Calculations with PBE in VASP, carried out for one candidate at a time, are used to find which of 13 crystals of space group C2/m that contain magnesium has a bulk modulus of 25.0 GPa within 4.0 GPa.

Values of formation energy for the candidates, obtained in earlier calculations, are collected in the table below.

| candidate | formation energy (eV/atom) |
|---|---|
| Mg4ZnSe5 | -1.06 |
| MgTiCu2O4 | -2.00 |
| Mg4ZnS5 | -1.24 |
| Li3Mg2 | -0.04 |
| Mg4HfSiO8 | -2.83 |
| Mg4SiSnO8 | -2.46 |
| Mg4ZnO5 | -2.45 |
| Mg3Sn2PbSe6 | -0.81 |
| Mg3SnPb2Se6 | -0.84 |
| MgTiO3 | -2.91 |
| Mg3SbAs | -0.47 |
| Mg3Zn2O5 | -2.16 |
| Mg4SiGeO8 | -2.50 |

In earlier work on crystals of space group C2/m that contain magnesium, crystals with a higher formation energy were mostly found to have a lower bulk modulus. The search uses this tendency to select candidates.

Calculated first, Mg4ZnO5 has a bulk modulus of 154.4 GPa.

As the result exceeds the target, the next candidate has a higher formation energy. This is Li3Mg2, at -0.04 eV/atom, which gives 22.6 GPa.

This crystal thus meets the target of 25.0 GPa within the tolerance and ends the search after two runs.